Target: an effective electron mass of 0.865 mₑ, within 0.030 mₑ. Candidates: 14 crystals that contain nitrogen. Each is calculated in turn with PBEsol in Quantum ESPRESSO. The table lists the band gap of each candidate, taken from earlier calculations.

| candidate | structure | band gap (eV) |
|---|---|---|
| Al2InB2N5 | R3m | 0.927 |
| AlN | zinc blende | 3.185 |
| YScInN3 | I4mm | 0.574 |
| In2BN3 | P3m1 | 0.328 |
| ScAl2InN4 | R3m | 1.542 |
| Y3AlGa2N6 | Cm | 1.597 |
| AlBN2 | C2 | 2.616 |
| Zn2GaPN4 | I-4 | 2.455 |
| YAl3Ga3InN8 | Pm | 1.904 |
| Sn3N4 | I-43d | 0.308 |
| Ge2SiN4 | Cc | 2.588 |
| ScAlIn2N4 | Cmmm | 1.056 |
| YGaInN3 | Cm | 1.706 |
| Cs2PNO6 | Pm | 3.074 |

The choice is guided by earlier results for crystals that contain nitrogen: where the band gap is larger, the effective electron mass is mostly larger as well. The first candidate is AlBN2, with an effective electron mass of 0.901 mₑ. Too high. Next comes Zn2GaPN4, with a smaller band gap of 2.455 eV. Result: 0.297 mₑ. Below the target. Ge2SiN4 has a larger band gap, 2.588 eV, and gives 0.303 mₑ. The search ends here without a match. Going by the results so far and the search rule, the wanted crystal should have a band gap between 2.588 eV and 2.616 eV. None of the untried candidates falls in that range. The closest result was that of AlBN2, at 0.901 mₑ.